**Fermi velocity across crystals of space group Cmmm that contain silicon**

The question is which of 8 crystals of space group Cmmm that contain silicon has a Fermi velocity of 4.8 ×10⁵ m/s, within 0.1 ×10⁵ m/s. I calculated the Fermi velocity for one candidate at a time, with r2SCAN in the unnamed plane-wave code. The candidates and their known mean atomic mass:

| candidate | mean atomic mass (u) |
|---|---|
| W2SiGe | 117 |
| Ta2SiGe | 116 |
| ZrTiSi2 | 49 |
| HfSi | 103 |
| TiTaSi2 | 71 |
| Ti2SiGe | 49 |
| HfTiSi2 | 71 |
| Mo2SiGe | 73 |

The choice was guided by earlier results for crystals of space group Cmmm that contain silicon. In those, a higher mean atomic mass mostly came with a higher Fermi velocity.

1. I started with ZrTiSi2, which gives 3.9 ×10⁵ m/s.
2. That is too low. So the next candidate has a higher mean atomic mass: TiTaSi2, at 71 u. It gives 4.8 ×10⁵ m/s.

That matches the target of 4.8 ×10⁵ m/s. The search ends with this crystal, after two runs.